In this exercise we ask at which biaxial strain in the (001) plane the density of VGaO4 (Pmc2_1) reaches 4.50 g/cm³, within 0.01 g/cm³. We answer it with PBE calculations in VASP. Keep in mind that results can be obtained for -3, -2, -1 and 0 % only, so those are the settings we can check.

As a starting point we take 0 %, which gives 4.46 g/cm³. The value so far is too low. Since stretching a crystal usually lowers its density, the next setting should be -2 %. It gives 4.55 g/cm³. The last two runs define a straight line that meets the target at around -0.9 %. At -1 %, the closest setting, we get 4.50 g/cm³. We are within the tolerance now, and the search stops.